### Search for the pressure that gives HfSnSe2S2 (Pm) the wanted density

Calculations with PBE+D3(BJ) (VASP) were used to establish which pressure brings the density of HfSnSe2S2 (Pm) to 6.616 g/cm³, with a tolerance of 0.030 g/cm³. Only the settings 0, 1, 2, 3 and 4 GPa were accessible in the calculations.

A value of 6.375 g/cm³ is obtained in the first run, at 2 GPa.

Because pressure raises the density, a result that is too low points to 3 GPa as the next setting. That run gives 6.502 g/cm³.

A straight line through the last two runs reaches the target at about 3.9 GPa. The nearest available setting is 4 GPa, which gives 6.617 g/cm³.

That is close enough to 6.616 g/cm³, and the search concludes after three runs.